## Locating the biaxial strain in the (001) plane at which TaNb2CN2 (Immm) attains a given mean nearest-neighbour distance

At what biaxial strain in the (001) plane does the mean nearest-neighbour distance of TaNb2CN2 (Immm) reach 2.1877 Å, within 0.0010 Å? We answer this with PBE calculations in CP2K 2026.2. Runs are limited to -1.5, 0, +1.5 and +3 %, and no intermediate settings are available.

At 0 %, the starting point, the result is 2.1849 Å. So far the value is too low. It is known that stretching a crystal usually moves its atoms apart. The search therefore moves to +1.5 %, which gives 2.1881 Å. This lies within the tolerance, and the search is complete after two runs in total.